### Strain along [001] under uniaxial stress as a means of setting the minimum direct gap of BaHf2PbO6 (Pmm2)

At what strain along [001] under uniaxial stress does the minimum direct gap of BaHf2PbO6 (Pmm2) reach 5.064 eV, within 0.006 eV? We answer this with HSE06@PBE calculations in GPAW. The crystal structures had been relaxed with PBEsol before these calculations. Runs are limited to 0, +0.8, +1.6 and +2.4 %, and no intermediate settings are available.

A first calculation is made at 0 % and gives 4.975 eV.

A value that is too low at the outermost setting leaves only one direction for the search. The next run therefore used +1.6 %, and the value obtained was 5.066 eV.

This lies within the tolerance, and the search is complete after two runs in total.

Between the runs, the value 5.064 eV itself would correspond to roughly +1.565 %.